**Target Young's modulus: a search across crystals of three elements**

The aim of this search is a Young's modulus of 223 GPa within 8 GPa among 13 crystals of three elements. The Young's modulus of each candidate was calculated individually with PET-OMAD-S in UPET.

For reference, the candidates and their mean nearest-neighbour distance, known from earlier calculations, are:

```
candidate     structure  mean nearest-neighbour distance (Å)
TaNbC2              R3m                               2.0719
AgIrSi2          Pmn2_1                               2.4077
Zn3Cu2Au7         P-62m                               2.7179
Ru2SiGe          Pmn2_1                               2.4483
Si3Pb2C5            R3m                               1.9755
HfNbSi4            F222                               2.5877
GaBN2               R3m                               1.6490
CaAuBi     half-Heusler                               2.9621
ScNiSb     half-Heusler                               2.6136
ReWO6              Cmmm                               1.8789
YPd2Sn          Heusler                               2.8968
Lu3ZrP4           Pm-3m                               2.6878
CaCo2Se4         spinel                               2.4491
```

In earlier results for crystals of three elements, the ones whose mean nearest-neighbour distance is larger mostly have a Young's modulus that is lower. This trend, which I apply only within crystals of three elements, guided the choice.

The Young's modulus of GaBN2, the first candidate, is 343 GPa.

To bring the result down, I turned to TaNbC2, which has a larger mean nearest-neighbour distance of 2.0719 Å. Its result is 175 GPa.

A linear estimate from the last two points gives a mean nearest-neighbour distance of about 1.9511 Å, so I chose Si3Pb2C5, whose mean nearest-neighbour distance of 1.9755 Å is the nearest among the remaining candidates. This gives 219 GPa.

That is within the tolerance of the target, and I stopped the search at this crystal.